We sought the pressure at which the density of ZrWSi2 (Pmmm) reaches 8.728 g/cm³ within 0.020 g/cm³, using r2SCAN calculations in VASP. Calculations are available only at the following settings: 0, 3, 6 and 9 GPa.

The search started at 6 GPa with a result of 8.886 g/cm³.

Because pressure raises the density, a value that is too high indicates on which side the target lies. The next run was therefore made at 0 GPa and yielded 8.583 g/cm³.

Drawing a straight line through the two most recent runs gives an estimate of about 2.9 GPa. The nearest setting available is 3 GPa, which yields 8.739 g/cm³.

With the target of 8.728 g/cm³ reproduced within the tolerance, the search is complete.